The task is to find, among 12 crystals of three elements, one with a maximum atomic spin moment of 3.7 μB, give or take 0.2 μB. Each candidate is calculated in turn with PBE+U in VASP. Each candidate's volume per atom is already known from past calculations. The table gathers them in one place.

```
candidate          volume per atom (Å³)
Gd2Mg2Al (Fdd2)                   26.38
VSeO4 (P2_1/c)                    13.33
Ta4Fe3O13 (Cm)                    14.94
Gd2AuSi3 (Fmmm)                   20.44
Co5NiO8 (R3m)                      9.62
Gd2In8Fe (P4/mmm)                 24.07
Gd3Ga2Rh2 (Pbcm)                  21.82
EuY2S4 (I-42d)                    21.85
Gd4ZnPt (F-43m)                   26.97
V3PbO7 (P2_1/m)                   12.44
Y3MnO6 (Cmc2_1)                   13.37
LaV3O9 (P2_1/m)                   13.94
```

In earlier results for crystals of three elements, those with a larger volume per atom mostly had a larger maximum atomic spin moment. This rule shapes which candidate comes next.

The first calculation is for EuY2S4. It yields 6.7 μB.

The result is too high. The next pick is Ta4Fe3O13, with a smaller volume per atom of 14.94 Å³. It returns 3.7 μB.

It lies within the tolerance, so this is the crystal that was sought. The search took two runs.